The question addressed by these PBEsol calculations in VASP 6.6.1 is at which thickness of a film with (11-20) faces the mean nearest-neighbour distance of B2SbAs (R3m) equals 2.0911 Å, within a tolerance of 0.0020 Å. Only the settings 3.5, 5.3, 7.1 and 8.9 Å were available for the runs.

At 7.1 Å, the first calculation gives a value of 2.0862 Å.

This is too low, and a single run does not show which direction to go, so a second run is made at 8.9 Å. It gives 2.0921 Å. The value is close enough to the target, and the search ends after two runs.